Which of 15 crystals that contain silicon has a longitudinal speed of sound of 4.396 km/s, within 0.200 km/s? To answer this, PET-OMAD-S calculations are run in UPET on one candidate after another.

Earlier calculations provide the mean nearest-neighbour distance of each candidate, and the table below summarises them.

```
candidate      structure  mean nearest-neighbour distance (Å)
Ti3TaSi4            Pmmm                                2.578
Si5GeSnC5             R3                                1.947
LaNi2Si2          I4/mmm                                2.474
Si5Sn2Pb            Cmm2                                2.480
Si9Ge2Sn              Cm                                2.373
Si3Ge7               R3m                                2.407
LiCu2Si          Heusler                                2.460
Ni4Si3Ge              R3                                2.361
Si7PbC8            F-43m                                1.910
Pd2Si       antifluorite                                2.447
SrSi                Cmcm                                2.842
SiC7               P-43m                                1.625
Si4Ge5Sn2C            Cm                                2.270
ZrSi3Ge3C           P3m1                                2.229
BaSi2             P4_132                                2.739
```

Earlier results suggest a useful rule for crystals that contain silicon: where the mean nearest-neighbour distance is larger, the longitudinal speed of sound is mostly lower. The search followed this rule in choosing candidates. The search begins with Pd2Si, for which the calculation gives 4.983 km/s. As this is above the target, the next candidate is Si5Sn2Pb, whose mean nearest-neighbour distance of 2.480 Å is larger. Its calculation yields 4.500 km/s. This value meets the target within the tolerance, so this crystal is the one being looked for.